Using VASP with OFR2, we search for the share of Au replaced by In at which the mean nearest-neighbour distance of Au (bcc) equals 3.112 Å, allowing 0.020 Å. Runs can be performed at 0, 25, 50, 75 and 100 %, but not at any intermediate setting.

We start at 25 %, which gives 2.867 Å.

That is below the target. A second run, at 50 %, gives 2.975 Å and shows the direction.

Drawing a straight line through the latest two points puts the target near 82 %. At 75 %, the closest setting, the result is 3.107 Å.

This is within the tolerance, so the search ends here after three runs.